We looked for the pressure that brings the mean nearest-neighbour distance of Ta4NbC5 (I4/mmm) to 2.2220 Å (tolerance 0.0009 Å), calculating with PBE in Quantum ESPRESSO. Only 0, 2, 4 and 8 GPa can be used as settings for the runs.

At 0 GPa the result is 2.2306 Å.
The value so far is too high. Since pressure usually brings the atoms closer together, the next run uses 2 GPa, which gives 2.2259 Å.
Linearly, the target should lie near 3.7 GPa. The closest setting available is 4 GPa, and it gives 2.2216 Å.
That meets the tolerance, and the search finishes after three runs.